This memo tracks a search on AgCl (rock salt). The pressure is varied until the density is 6.428 g/cm³ within 0.030 g/cm³. All runs use PBEsol in GPAW. We can run at 0, 1.5, 3 and 6 GPa and at no other setting.

The first run is at 0 GPa. It gives 5.897 g/cm³.

It is known that pressure raises the density. The value is too low, so 3 GPa is the next setting. It gives 6.175 g/cm³.

The last two points, joined by a straight line, hit the target near 5.7 GPa. Next run: 6 GPa. Result: 6.409 g/cm³.

The result is close enough to 6.428 g/cm³. The search ends here, after three runs.